## Screening of films that contain indium for a target surface energy

Calculations with PET-OMat-S in UPET are used to find, among 12 films that contain indium, a crystal whose surface energy equals 0.682 J/m² to within 0.050 J/m². Only one candidate is calculated at a time.

The candidates are listed below together with their mean nearest-neighbour distance, taken from earlier calculations.

\begin{tabular}{lrrr}
\hline
candidate & crystal structure & film & mean nearest-neighbour distance (Å) \\
\hline
Sc3AlInN5(110) & I4mm & 4.5 Å & 2.096 \\
InSbTe3(010) & Cc & 8.2 Å & 2.804 \\
GaInSb2(100) & Pmn2\_1 & 4.4 Å & 2.698 \\
GaIn4Bi5(100) & I-4m2 & 9.6 Å & 2.918 \\
Cr2In(100) & I4/mmm & 9.0 Å & 2.538 \\
In2Ni(101) & I4/mcm & 10.3 Å & 2.644 \\
InNiAg(100) & I4mm & 7.9 Å & 2.642 \\
Al2InN3(11-20) & P3m1 & 4.9 Å & 1.881 \\
InHg(11-20) & R-3m & 5.6 Å & 3.105 \\
In2Ni3Bi2(001) & C2/m & 15.4 Å & 2.632 \\
In4SbAsP2(010) & Cm & 4.3 Å & 2.579 \\
AlInS3(11-20) & R3c & 9.5 Å & 2.345 \\
\hline
\end{tabular}

The choice of the next candidate was guided by earlier results for films that contain indium, according to which the surface energy mostly falls as the mean nearest-neighbour distance rises.

1. The calculation for Al2InN3(11-20), chosen as the first candidate, gives 1.684 J/m².
2. This result is too high, so a crystal with a larger mean nearest-neighbour distance is taken next: Cr2In(100), with a mean nearest-neighbour distance of 2.538 Å. It gives 1.601 J/m².
3. With the result above the target, InHg(11-20) is selected next for its larger mean nearest-neighbour distance of 3.105 Å. This yields 0.297 J/m².
4. The straight line through the latest two results reaches the target near a mean nearest-neighbour distance of 2.938 Å. GaIn4Bi5(100), whose mean nearest-neighbour distance of 2.918 Å is the closest of the remaining candidates, is calculated next and gives 0.252 J/m².
5. The result for GaIn4Bi5(100) departs from the target despite the rule of thumb. Since the mean nearest-neighbour distance is evidently not all that matters, the search is continued with the remaining candidates. Since the value is too low, the search moves to a smaller mean nearest-neighbour distance. For In2Ni(101), with 2.644 Å, 0.637 J/m² is obtained.

This is within the tolerance of the target, 0.682 J/m², and this crystal is therefore identified as the one sought. The search ended after five runs.